Target: a lattice parameter a of 4.35 Å ± 0.03 Å. Candidates: 11 crystals of space group P-3m1 that contain selenium. Method: PBE+D3(BJ), Quantum ESPRESSO, one candidate per run.

Already available for all candidates is the mean atomic mass, tabulated below.

```
candidate	mean atomic mass (u)
Bi3Te2Se	160.2
La2SeS2	84.2
In2SeS	85.2
Al2SeS	41.2
Sb3TeSe2	108.5
Ga2SeS	62.6
In2SeS2	74.5
Bi3TeSe2	152.1
Ga2SeS2	56.5
Li2Ag4Se3	75.8
Ga2TeSe	86.5
```

For crystals of space group P-3m1 that contain selenium, previous results show that the lattice parameter a is mostly larger where the mean atomic mass is higher. The next candidate is chosen with this in mind.

The calculation of Bi3TeSe2, as first candidate, yields 4.29 Å. This is too low, so a crystal with a higher mean atomic mass is taken next: Bi3Te2Se, with 160.2 u. It gives 4.35 Å. This is the crystal that was sought, and the search ends.